Using MACE 0.3.16 with MACE-MPA-0, we search for the pressure at which Ti2In3Au3 (Amm2) has a lattice parameter c of 10.1671 Å, to within 0.0100 Å. Runs can be done at 0, 1.5, 3, 4.5 and 6 GPa, but not at any setting in between or beyond.

We start at 0 GPa and get 10.3553 Å.

Physics helps here: pressure usually shortens the lattice parameters. As the current value is too high, we move to 1.5 GPa. The result is 10.3002 Å.

Drawing a straight line through the last two points puts the target near 5.1 GPa, so we run at 4.5 GPa, the closest setting available, and get 10.2052 Å.

From a straight line through the two latest results, the target should be reached at about 5.7 GPa. Running at 6 GPa, the nearest option, gives 10.1651 Å.

That falls close enough to 10.1671 Å, and the search is done.